Effect of biaxial strain in the (001) plane on the density of ZrHfTi2Si4 (Pm)

The aim is to find the biaxial strain in the (001) plane at which the density of ZrHfTi2Si4 (Pm) reaches 6.112 g/cm³, within 0.007 g/cm³. This is determined by calculations with PET-OMat-S in UPET. No settings other than -1, -0.5, 0, +0.5 and +1 % are accessible to calculation.

At 0 %, the first run yields 6.093 g/cm³. At this stage the result was too low. It is known that stretching a crystal usually lowers its density. Accordingly, the search moved to -0.5 %, where the calculated value was 6.127 g/cm³. Between the adjacent settings -0.5 % and 0 % the calculated value passes the target of 6.112 g/cm³, but neither result is within the tolerance. Interpolating linearly gives an estimated setting of about -0.28 %. The closest result obtained is that for -0.5 %, 6.127 g/cm³.